The aim is to find, among 11 crystals of four elements, a crystal whose band gap equals 1.79 eV to within 0.07 eV. Candidates are evaluated successively by SCAN calculations with VASP 6.6.1.

Earlier calculations provide the formation energy for every candidate, as summarised in the following table.

| candidate | structure | formation energy (eV/atom) |
|---|---|---|
| MgCdAuSn | F-43m | -0.1076 |
| AlGa2In3As6 | P31m | -0.3472 |
| Ca6SiGeN2 | Fm-3m | -0.8083 |
| WMoSi2Ge2 | Cm | -0.1966 |
| CsFeMo2O8 | P-3m1 | -2.1433 |
| Mg3SiSn2N6 | P31m | -0.6598 |
| GaB2PN2 | P3m1 | -0.4713 |
| CsPbI2Br | P4/mmm | -1.3581 |
| LuTa2AlO8 | P2 | -3.3457 |
| TiNbCN | R3m | -1.2527 |
| Al4SbAs2P | Pm | -0.4907 |

As earlier results for crystals of four elements show, candidates whose formation energy is higher usually have a band gap that is smaller. The search is steered by this trend.

For the first candidate, CsPbI2Br, the calculation yields 1.57 eV. The value lies below the target. The next candidate, CsFeMo2O8, has a lower formation energy of -2.1433 eV/atom and gives 1.83 eV. This crystal is therefore the one sought, and the search ends after two runs.